## Selecting a crystal by effective electron mass from crystals that contain antimony

I searched 9 crystals that contain antimony for an effective electron mass of 0.60 mₑ within 0.01 mₑ. The effective electron mass of each candidate was computed individually with PW91 in FLEUR MaX-R8.1. All structures had first been relaxed using PBEsol. Earlier calculations give the band gap for every candidate, as shown below.

| candidate | structure | band gap (eV) |
|---|---|---|
| Na2Sb2TeSe3 | Pm | 0.69 |
| AlGa2Sb3 | I-4m2 | 0.34 |
| Sr2GaSbO6 | Fm-3m | 1.13 |
| NaSbTeSe | P2/m | 0.51 |
| Na2Sb2Te3Se | Pm | 0.72 |
| Al2InSbP2 | P3m1 | 0.53 |
| InAlSb2 | P3m1 | 0.41 |
| AlSb | zinc blende | 1.23 |
| Ba2LaSbO6 | C2/m | 4.06 |

Earlier results show a tendency among crystals that contain antimony: a larger band gap mostly goes with a larger effective electron mass. This served as a guide for the choice.

A first calculation for Al2InSbP2 gave 0.12 mₑ. The value was too low. Ba2LaSbO6 has a larger band gap (4.06 eV) and gave 0.60 mₑ. Its value matches the target of 0.60 mₑ within the tolerance, so this is the crystal I was looking for.